## Tuning the effective hole mass of Pb2CBr2O3 (P4/mbm) by pressure

Using r2SCAN in VASP, we looked for the pressure at which the effective hole mass of Pb2CBr2O3 (P4/mbm) comes to 0.865 mₑ, allowing a deviation of 0.010 mₑ. The available runs are restricted to 0, 2.5, 5 and 7.5 GPa, and intermediate settings were not computed.

At 2.5 GPa, the starting point, the result is 0.780 mₑ. As the result is too low and the direction is not yet known, a second run at 7.5 GPa followed, giving 0.672 mₑ. By a linear estimate from the last two results the target lies near −1.4 GPa, so the next run was at 0 GPa, the closest available, giving 0.869 mₑ. That is close enough to the target, 0.865 mₑ, and the search stops here after three runs.